Search over biaxial strain in the (100) plane for a chosen strain normal to the plane of Sr2CuBr2O2 (I4/mmm)

For Sr2CuBr2O2 (I4/mmm), the biaxial strain in the (100) plane is sought at which the strain normal to the plane comes to −1.23 % (within 0.20 %). Calculations with PBE+D3(BJ) in GPAW 26.7.0 were used for this. Calculations can be carried out at -2.4, -1.2, +1.2 and +2.4 % only.

At −1.2 %, a value of 0.82 % is obtained. The value so far is too high. Since a crystal that is stretched in a plane usually gets thinner across it, the next run uses +2.4 %, which gives −1.36 %. With this, the tolerance is satisfied and the search was stopped.